# Tuning the minimum direct gap of CdTe (zinc blende) through the thickness of a film with (110) faces

Our task concerns CdTe (zinc blende). We look for the thickness of a film with (110) faces at which its minimum direct gap is 1.592 eV, within 0.020 eV. The calculations use vdW-DF-C09 and run in SIESTA 5.4.2. Keep in mind that only a few settings are available. They are 4.7, 7, 9.3 and 11.7 Å.

We begin at 4.7 Å. The first run gives 2.142 eV. The first run sat at one end of the range of settings, and its result came out too high. That leaves settings on one side only. The next run, at 7 Å, gives 1.606 eV. This is within the tolerance. So the search stops here.